To find the biaxial strain in the (10-10) plane that gives GaN (wurtzite) a mean nearest-neighbour distance of 1.9613 Å within 0.0005 Å, I ran a series of WC calculations with SIESTA 5.4.2. I could run the calculations only at the following settings: 0, +1, +2 and +3 %.

The starting point was 0 %, where the value came out as 1.9544 Å. The last result was too low, and because stretching a crystal usually moves its atoms apart, the following run used +1 %. It returned 1.9583 Å.

According to a linear estimate, the target lies at about +1.8 %. The run at +2 %, as close to this as the settings allow, gave 1.9615 Å. This falls within the tolerance, and the search was complete.